This search covers 9 crystals of space group Cmmm. The target is a density of 3.42 g/cm³, within 0.10 g/cm³. We run PBE in VASP for one candidate at a time. Each candidate has a known mean atomic mass. You find it in the following table.

\begin{tabular}{lr}
\hline
candidate & mean atomic mass (u) \\
\hline
PN & 22.5 \\
B2Te & 49.7 \\
NaBe6C3 & 11.3 \\
MoH3 & 24.7 \\
Si2B3 & 17.7 \\
Si5C & 25.4 \\
KNb3O & 66.8 \\
Al3N & 23.7 \\
GaIn3SbN & 91.7 \\
\hline
\end{tabular}

Among crystals of space group Cmmm, the density is mostly higher where the mean atomic mass is higher. This is known from earlier results. We choose candidates with it in mind.

1. The search begins with GaIn3SbN, which gives 5.14 g/cm³.
2. The value is above the target. So the next crystal should have a lower mean atomic mass. B2Te has 49.7 u, and it gives 4.78 g/cm³.
3. This is too high. So we pick a crystal with a lower mean atomic mass: PN, with 22.5 u. It gives 2.19 g/cm³.
4. The value is below the target. So the next crystal should have a higher mean atomic mass. Si5C has 25.4 u, and it gives 3.17 g/cm³.

The target was 3.42 g/cm³. Based on the results and the rule behind the search, the mean atomic mass of the wanted crystal should lie between 25.4 u and 49.7 u. No candidate left to try has a mean atomic mass there. The nearest value came from Si5C: 3.17 g/cm³.